We seek the share of Se replaced by S at which CdPbTeSe (R3m) has a density of 6.94 g/cm³, to within 0.01 g/cm³. The answer comes from RPBE calculations run in SIESTA 5.4.2. The accessible settings are limited to 0, 33.3, 66.7 and 100 %.

The first setting tried is 100 %. It gives 6.86 g/cm³. The opening run, at an outermost setting, returned a value below the target. All remaining candidates lie on one side of it. The search continues with 66.7 %, which gives 6.94 g/cm³. This meets the target of 6.94 g/cm³ within the tolerance. Two runs were needed in total.